### Finding a crystal with a wanted formation energy among crystals that contain indium

Here we look for a crystal with a formation energy of −2.7404 eV/atom, within 0.0800 eV/atom, among 8 crystals that contain indium. One candidate at a time is calculated with SevenNet-l3i5 using SevenNet 0.13.0. Here is the volume per atom of every candidate, taken from earlier calculations:

| candidate | structure | volume per atom (Å³) |
|---|---|---|
| LaAl2InO6 | R32 | 10.764 |
| AlGaIn2Se6 | P-6m2 | 25.606 |
| In5Ni6Pd | Imm2 | 17.049 |
| InP | zinc blende | 26.395 |
| AlIn3N4 | Cm | 14.605 |
| Zn4GaInO7 | P6_3/mmc | 12.314 |
| GaIn3Te3Se | Immm | 28.850 |
| Hf2InAgO6 | P4/mmm | 13.599 |

What do earlier results for crystals that contain indium tell us? Mostly, a larger volume per atom goes together with a higher formation energy, and we will let this guide the choice.

First on the list is AlGaIn2Se6, which gives a formation energy of −0.4638 eV/atom.

The value lies above the target. A crystal with a smaller volume per atom is therefore next: LaAl2InO6, whose volume per atom is 10.764 Å³. It gives −2.7164 eV/atom.

This crystal matches the target, which ends the search after two runs.